At which biaxial strain in its plane does the electron affinity of PbBr2 (single layer) come to 4.22 eV, within 0.01 eV? The question was answered with MS2 calculations carried out in VASP. Runs are available at 0, +1.2, +2.4 and +4.8 % and at no other settings, which means the setting in question can only be one of these.

The search begins at +4.8 %, where the result is 4.31 eV. With the first run placed at an extreme setting and its result too high, the remaining choices all lay on one side of it. The search therefore continued with +1.2 %, and the result there was 4.16 eV. A straight line through the last two runs reaches the target at about +2.6 %, so the nearest available setting, +2.4 %, is taken next and gives 4.22 eV. The result is within the tolerance of the target, which concludes the search.